## Target band gap of Si3Ge3N8 (R3) by varying the shear strain between [0001] and [11-20]

Using GPAW and PBEsol, we sought the shear strain between [0001] and [11-20] at which the band gap of Si3Ge3N8 (R3) comes to 3.011 eV, with a tolerance of 0.006 eV. The possible settings are 0, +1.5, +3 and +4.5 %, and no others.

The first run, at 0 %, gives 3.085 eV.

Since the first run was already at an end of the range and came out too high, all remaining settings lie on one side. +3 % is next and gives 3.013 eV.

That matches 3.011 eV within tolerance, so the search stops here, after two runs.